Search over thickness of a film with (001) faces for a target band gap of CaSO4 (Cmcm)

The question addressed is at which thickness of a film with (001) faces the band gap of CaSO4 (Cmcm) reaches 5.527 eV, within 0.020 eV. This is answered by LDA calculations in Quantum ESPRESSO 7.5. The structures used here had been relaxed beforehand with r2SCAN. The choice of setting is confined to 3.5, 7, 10.5 and 14 Å, as runs cannot be performed anywhere else.

A first run was made at 7 Å, giving 5.445 eV. The result is too low. Since one run does not show which way to go, a second run was made at 3.5 Å, giving 4.817 eV.

The next run was made on the other side, at 10.5 Å, because the last step had gone the wrong way. It gave 5.489 eV. The next run was made further along, at 14 Å, because the last step had not gone far enough. It gave 5.533 eV. As the target is reached within the tolerance, the search is stopped. Four runs were made in all.